**Solving for biaxial strain in the plane normal to [001]: the volume per atom of BeTe (zinc blende)**

At which biaxial strain in the plane normal to [001] does the volume per atom of BeTe (zinc blende) reach 23.06 Å³, within 0.04 Å³? r2SCAN calculations in the unnamed plane-wave code answer this. Only 0, +0.5, +1, +1.5, +2, +2.5 and +3 % are available as settings for the runs.

At 0 %, the first calculation yields 22.63 Å³. We know that stretching a crystal usually gives it more volume. With the current value too low, this points to +0.5 %, which yields 22.77 Å³. The linear estimate from the last two runs points to about +1.54 %. We run at +1.5 %, the closest available setting, and obtain 23.05 Å³. With this run the target 23.06 Å³ is met within the tolerance. The search is complete after three runs.

Below, the runs appear in the order in which we perform them.

| strain (%) | volume per atom (Å³) |
|---|---|
| 0 | 22.63 |
| 0.5 | 22.77 |
| 1.5 | 23.05 |